### Selecting from films that contain gallium by band gap

The question is which of 14 films that contain gallium has a band gap of 0.81 eV, within 0.07 eV. The band gap is calculated for one candidate at a time with PBEsol in VASP 6.6.1. Earlier calculations give the mean nearest-neighbour distance of each candidate, as listed below.

```
candidate	crystal structure	film	mean nearest-neighbour distance (Å)
AlGaAu(110)	–	11 Å, Al at the surface	2.58
Ga3SbAs2(100)	Imm2	8.2 Å	2.47
Al3GaS6(010)	Cm	5.4 Å	2.23
Al3Ga2As5(11-20)	R3m	8.0 Å	2.44
GaSb(110)	–	9 Å, Sb at the surface	2.64
ScTaAlGa(110)	Pmm2	7.1 Å	2.72
AlGa2As3(001)	–	8 Å, Ga at the surface	2.61
AlGaInAu2(0001)	–	13 Å, Al at the surface	2.61
AlGa2InP4(010)	Cm	5.9 Å	2.35
Al2Ga2InAs5(100)	I-4m2	4.1 Å	2.42
Y2Al3Ga5N10(11-20)	–	8 Å, Y at the surface	1.92
Ga2In3Sb5(100)	C2	15.1 Å	2.76
GaAu(001)	Pnma	6.3 Å	2.57
GaIn3Bi4(001)	I-42m	4.9 Å	2.98
```

In earlier results for films that contain gallium, the band gap is mostly smaller where the mean nearest-neighbour distance is larger. This is used to choose the next candidate.

1. A first calculation, for AlGaInAu2(0001), yields a band gap of 0.00 eV.
2. This is too low, so a crystal with a smaller mean nearest-neighbour distance is next: AlGa2InP4(010), with 2.35 Å. It gives 1.09 eV.
3. A straight line through the last two results puts the target at a mean nearest-neighbour distance of about 2.42 Å. Of those left, Al2Ga2InAs5(100) comes nearest (2.42 Å), and it gives 1.34 eV.
4. Contrary to expectation, the value for Al2Ga2InAs5(100) is further from the target, showing that the mean nearest-neighbour distance is not the only factor. The search continues from here. With the result too high, AlGaAu(110) is chosen for its larger mean nearest-neighbour distance of 2.58 Å. It yields 0.00 eV.
5. From a linear estimate through the last two results, the target lies near a mean nearest-neighbour distance of 2.48 Å. The closest remaining candidate is Ga3SbAs2(100), at 2.47 Å, which gives 0.79 eV.

This crystal is the one the search was looking for, found after five runs.